This workflow searches 10 crystals of space group F222 for a density of 4.6 g/cm³, accepting results within 0.1 g/cm³. Each candidate is calculated in turn with PBEsol in the unnamed code. The table below gives the known mean atomic mass of every candidate.

| candidate | mean atomic mass (u) |
|---|---|
| NbWSi4 | 64.85 |
| ZrCrN2Cl | 41.34 |
| ZrWSi4 | 64.57 |
| TiMoSi2Ge2 | 57.54 |
| ZrFeN2Cl | 42.11 |
| TaWSi4 | 79.52 |
| ZrSiGe | 63.98 |
| ZnCdAs4 | 79.58 |
| TiVSi2Ge2 | 50.04 |
| ZrTiSi2Ge2 | 56.75 |

The search draws on a trend seen in earlier results for crystals of space group F222, where a higher mean atomic mass mostly comes with a higher density.

For the first candidate, ZrTiSi2Ge2, the result is 5.9 g/cm³.

Too high. The next choice is ZrFeN2Cl, whose mean atomic mass of 42.11 u is lower, and it yields 4.8 g/cm³.

The result lies above the target. We therefore move to a lower mean atomic mass and try ZrCrN2Cl (41.34 u), which gives 4.6 g/cm³.

With this result inside the tolerance, the crystal sought has been found.